## Finding the biaxial strain in the (0001) plane that gives Rb4PdPtC4 (P-3m1) a chosen volume per atom

The question here is at which biaxial strain in the (0001) plane the volume per atom of Rb4PdPtC4 (P-3m1) reaches 24.2 Å³, within 0.2 Å³. We answer it with PBEsol calculations in VASP. Keep in mind that runs are possible only at -3, -1.5, 0, +1.5 and +3 %, and at no other setting.

At 0 %, our first calculation comes out at 25.8 Å³.

Here the physics tells us where to go: stretching a crystal usually gives it more volume. Our value is too high, so we step to -3 % and get 24.3 Å³.

That is within the tolerance of the target, so the search ends here.